Problem: find the strain along [100] under uniaxial stress for which the volume per atom of LaYCu2Sb4 (P4mm) is 23.119 Å³, within 0.020 Å³. Method: calculations with PBEsol, carried out in VASP. We are restricted to runs at -2.4, -1.2, 0, +1.2 and +2.4 %.

Starting at 0 %, we obtain 22.986 Å³.

It is known that stretching a crystal usually gives it more volume. Since the value so far is too low, this points the search toward +2.4 %, and that setting gives 23.131 Å³.

That result is close enough to 23.119 Å³, and the search stops after two runs.